### The minimum direct gap of CdS (zinc blende) as a function of biaxial strain in the (111) plane

The question taken up next concerns CdS (zinc blende): which biaxial strain in the (111) plane gives it a minimum direct gap of 1.31 eV, to within 0.01 eV? It is settled by calculations with r2SCAN in VASP. Calculations are available at 0, +1, +2 and +3 % and at no other settings.

The first run, at 0 %, gives 1.53 eV. The first run was placed at one end of the range of settings, and its result came out too high. Only settings on one side are left to try, so the search moves to +2 %, which gives 1.38 eV. Fitting a straight line to the last two runs gives an estimate of about +2.9 % for the target. With +3 % as the nearest available setting, the result is 1.31 eV. Since this falls within the tolerance, the search is complete.